To find at which biaxial strain in the (0001) plane the volume per atom of Sc3Zn2AlO8 (R-3m) comes to 11.140 Å³, within 0.030 Å³, we ran calculations with PBEsol in VASP. The available settings are limited to -1, 0, +1 and +2 %, and no runs are possible between or beyond them.

At 0 %, the first calculation gives 11.227 Å³. With the result too high, the choice of the next setting follows from the fact that stretching a crystal usually gives it more volume. Running -1 % gives 11.078 Å³. The search ends without a setting inside the tolerance. Settings -1 % and 0 % are neighbours, and their results bracket 11.140 Å³ without either falling within range. Of the two, -1 % comes closest with 11.078 Å³. Interpolating linearly between them puts the target at about -0.6 %.